We want the share of O replaced by S at which ZnO (rock salt) has a volume per atom of 15.99 Å³. A deviation of up to 0.30 Å³ is acceptable. The calculations use PBEsol in VASP. Only the settings 0, 25, 50, 75 and 100 % are open to us.

The starting point is 75 %. There the value is 14.41 Å³. The value lies below the target. One point does not fix the direction. So we try 25 % next, which gives 11.34 Å³. We moved in the wrong direction. The next setting, 100 %, lies on the other side. The result is 15.84 Å³. The target was 15.99 Å³. This result lies within the tolerance, so we stop after three runs.

All runs so far are collected below in the order in which they were carried out.

| share replaced (%) | volume per atom (Å³) |
|---|---|
| 75 | 14.41 |
| 25 | 11.34 |
| 100 | 15.84 |